We search 12 crystals that contain indium for a mean nearest-neighbour distance of 2.6109 Å. The tolerance is 0.0400 Å. Candidates are calculated one after the other with LDA in CP2K 2026.2. The table lists the mean atomic mass of each candidate, which is already known.

| candidate | mean atomic mass (u) |
|---|---|
| AlGa2In2P5 (I-4m2) | 55.09 |
| ScIn2BN4 (Cm) | 42.68 |
| Al5InSb6 (C222) | 81.69 |
| Al2InAs3 (I-4m2) | 65.59 |
| Al2InBSb4 (R3m) | 83.33 |
| YInAg2Te4 (I-4) | 116.23 |
| Sc2Al6Ga3InP12 (P1) | 39.48 |
| GaIn3O6 (R3) | 51.02 |
| ScInGe2Te5 (P-3m1) | 104.78 |
| ScIn2BN4 (P3m1) | 42.68 |
| GaIn3Bi2Sb2 (Cm) | 134.46 |
| In2Sb2Te5Se (Cm) | 119.01 |

Among crystals that contain indium, those with a higher mean atomic mass mostly have a larger mean nearest-neighbour distance, according to earlier results. The search uses this trend.

We start with In2Sb2Te5Se. It gives 2.8801 Å. This is too high, so a crystal with a lower mean atomic mass is next: Al2InBSb4, with 83.33 u. It gives 2.5183 Å. Since the value is too low, we try ScInGe2Te5. Its mean atomic mass of 104.78 u is higher. The result is 2.8327 Å. We report a negative result. Based on the data and the selection rule, the sought crystal should have a mean atomic mass from 83.33 u to 104.78 u. The remaining candidates all lie outside this interval. Al2InBSb4 came closest, with 2.5183 Å.